# Sn3Se4S2 (R3): finding the pressure that gives a chosen volume per atom

Which pressure puts the volume per atom of Sn3Se4S2 (R3) at 23.23 Å³, within 0.07 Å³? Calculations with PBE+D3(BJ) in VASP settle it. Runs are only available at 0, 0.5, 1, 1.5 and 2 GPa.

At 1 GPa the result is 23.83 Å³. The value is too high, and since pressure lowers the volume per atom, the next run uses 2 GPa. It gives 23.27 Å³. This is within the tolerance, and the search is done.